One candidate at a time, MACE-MPA-0 calculations in MACE give the mean nearest-neighbour distance of 11 crystals that contain indium, until one reaches 2.235 Å within 0.020 Å.

The table below gives the known mean atomic mass for every candidate.

| candidate | structure | mean atomic mass (u) |
|---|---|---|
| InAgS2 | I4/mcm | 71.7 |
| GaInCd4O6 | P2/m | 60.8 |
| Ga2In3Te3Se2 | C2/m | 102.5 |
| GaInSe3 | R3c | 84.3 |
| Sc2InN3 | Immm | 41.1 |
| InCu2Ag | P4/mmm | 87.4 |
| ScInN2 | P-3m1 | 46.9 |
| ScIn5N6 | Pmm2 | 58.6 |
| InNi2Ge | Heusler | 76.2 |
| Sc4AlInN6 | Cm | 33.8 |
| GaIn3Sb3P | Amm2 | 101.3 |

Earlier results for crystals that contain indium show that those with a higher mean atomic mass mostly have a larger mean nearest-neighbour distance. The search uses this to choose the next candidate.

The first run, for Sc4AlInN6, yields a mean nearest-neighbour distance of 2.199 Å. The result lies below the target. Next is Sc2InN3, whose mean atomic mass of 41.1 u is higher, and the calculation gives 2.246 Å. The result is close enough to the target, and the search stops at this crystal.